Finding the strain along [0001] under uniaxial stress at which LuZn3As2P (P-6m2) reaches the wanted mean nearest-neighbour distance

The task is to find the strain along [0001] under uniaxial stress giving LuZn3As2P (P-6m2) a mean nearest-neighbour distance of 2.377 Å, to within 0.001 Å. Runs are done with PBEsol+U in VASP. The available settings are limited to -1, -0.5, 0, +0.5 and +1 %.

We start at 0 % and obtain 2.363 Å. The value so far is too low. Since stretching a crystal usually moves its atoms apart, the next run used +0.5 %, which gave 2.370 Å. A linear estimate from the last two runs puts the target near +1.00 %. We run at +1 %, the closest available setting, and get 2.377 Å. This is within tolerance of the target, so the search ends.